**Search for the strain along [100] under uniaxial stress that gives CoSb2 (P2_1/c) the wanted volume per atom**

For CoSb2 (P2_1/c), the strain along [100] under uniaxial stress was sought at which the calculated volume per atom equals 20.46 Å³ within 0.01 Å³. All runs used PBE in VASP. At -0.5, 0, +0.5 and +1 %, and at no other setting, runs could be performed.

The search begins at 0 %, where the result is 20.41 Å³. The value obtained so far is too low. Since stretching a crystal usually gives it more volume, the next run uses +1 %, which gives 20.50 Å³.

The linear estimate based on the last two runs is about +0.56 %. Running at the nearest available setting, +0.5 %, yields 20.46 Å³. That is close enough to 20.46 Å³, and the search concludes after three runs.